## Crystals that contain silver with a target Drude plasma energy: a computational search

The aim is to find, among 15 crystals that contain silver, a crystal whose Drude plasma energy equals 6.3 eV to within 0.2 eV. Candidates are evaluated successively by PBEsol calculations with VASP. The following table gives the Fermi velocity of the candidates, taken from previous calculations.

| candidate | mean Fermi velocity (×10⁵ m/s) |
|---|---|
| TiAgPt2 (P4/mmm) | 2.191 |
| AgPt (R-3m) | 8.374 |
| Nb3Ag (Cu3Au type) | 3.849 |
| In2CuAg (P3m1) | 9.145 |
| Cu2Ag (Immm) | 10.670 |
| TiAg (I4_1/amd) | 2.524 |
| Ta3Ag (Cu3Au type) | 3.790 |
| Cu2AgIr (C2/m) | 3.978 |
| GaAg (WC type) | 11.737 |
| TaNbAg2 (P4/mmm) | 4.938 |
| AlCuAg2 (I-4m2) | 10.060 |
| Al3Ag (Cu3Au type) | 12.892 |
| Li2InAg (F-43m) | 10.422 |
| Ta2Ag (CdI2 type) | 4.782 |
| AgPt2Ru (P3m1) | 3.238 |

The choice of the next candidate is informed by earlier results for crystals that contain silver, in which the Drude plasma energy tends to be higher where the Fermi velocity is higher.

The search starts with Li2InAg, which gives 7.4 eV. With the result too high, AgPt is selected for its lower Fermi velocity (8.374 ×10⁵ m/s). Its calculated value is 7.0 eV. A linear estimate places the target at a Fermi velocity of about 4.790 ×10⁵ m/s. Among the candidates still available, Ta2Ag (4.782 ×10⁵ m/s) lies nearest and returns 6.2 eV. With this result, the desired crystal has been found after three runs in total.